The aim was to identify, among 14 crystals that contain cobalt, a crystal whose density of states near the Fermi level is 0.35 states/eV per atom to within 0.04 states/eV per atom, with each candidate calculated in turn by vdW-DF-cx in SIESTA. The geometries were taken from earlier relaxations performed with PBEsol. The following table lists the mean atomic mass, already known, for each of the candidates.

```
candidate,structure,mean atomic mass (u)
Co2RhRu,P3m1,80.46
Co2MoGe,Heusler,71.61
MnGaCo2,Heusler,60.63
CoNi2Si6,Immm,38.31
Co2NiRh,P3m1,69.87
Fe5CoNi2,Cmm2,56.94
TiAlCoCu,P4mm,49.33
CoNi2Ge6,Immm,68.01
CoRuSi4,R-3m,45.39
CoIr,R-3m,125.58
MnFeCoNi,Pmm2,57.10
Co4Ni,Immm,58.89
CoRh,WC type,80.92
Co3Cu3Sn2,R-3m,75.61
```

For crystals that contain cobalt, earlier results indicate that the density of states near the Fermi level is mostly higher where the mean atomic mass is higher. We use this to guide the choice. The first candidate is Co3Cu3Sn2, with a calculated density of states near the Fermi level of 1.08 states/eV per atom. Being too high, this led us to a candidate with a lower mean atomic mass, namely CoRuSi4 (45.39 u), for which the calculation gives 0.35 states/eV per atom. This crystal is therefore the one that was looked for, and the search ends after two runs.